To pin down the biaxial strain in the (0001) plane at which AlGaO3 (R3) had a density of 4.78 g/cm³, within 0.01 g/cm³, a series of PBE runs was made in VASP. Only a fixed set of settings was available for the simulations: 0, +0.75, +1.5 and +2.25 %.

At +0.75 %, the starting point, the result was 4.83 g/cm³. The value so far was too high. Since stretching a crystal usually lowers its density, the next run used +2.25 %, which gave 4.73 g/cm³. Drawing a straight line through the two latest results suggested about +1.50 %. The nearest setting, +1.5 %, gave 4.78 g/cm³. This result fell within the tolerance, so no further runs were needed. In all, the search took three runs.

All of these runs are collected in the following table, in the order they were carried out.

```
strain (%)  density (g/cm³)
0.75                   4.83
2.25                   4.73
1.5                    4.78
```